**Screening crystals of the NiAs type by their elastic constant C12**

Here we search 9 crystals of the NiAs type for one whose elastic constant C12 comes to 190.8 GPa within 4.0 GPa. Calculations with MACE-MPA-0 in MACE are run for one candidate at a time.

Before starting, it helps to look at the formation energy of the candidates, which earlier calculations have already provided.

| candidate | formation energy (eV/atom) |
|---|---|
| NbPt | -0.092 |
| NiSb | -0.278 |
| NbCu | 0.602 |
| AlCu | -0.043 |
| PtSb | -0.438 |
| PdS | -0.157 |
| CoRu | 0.178 |
| FePd | 0.018 |
| PdSb | -0.448 |

Earlier results for crystals of the NiAs type show that those with a higher formation energy mostly have a higher elastic constant C12. We used this to guide our choice of candidates.

We start with NbPt. Its elastic constant C12 is 174.4 GPa. That lies below the target, so we move to FePd, which has a higher formation energy of 0.018 eV/atom. The calculation gives 142.6 GPa. The result for FePd does not fit the rule of thumb, since it lies further from the target than before. More than the formation energy must play a part, so we keep searching. We need to bring the value up, so the next crystal should have a higher formation energy. We pick CoRu (0.178 eV/atom) and get 192.8 GPa. That matches the target of 190.8 GPa, and so this crystal is the one sought. The search took three runs in total.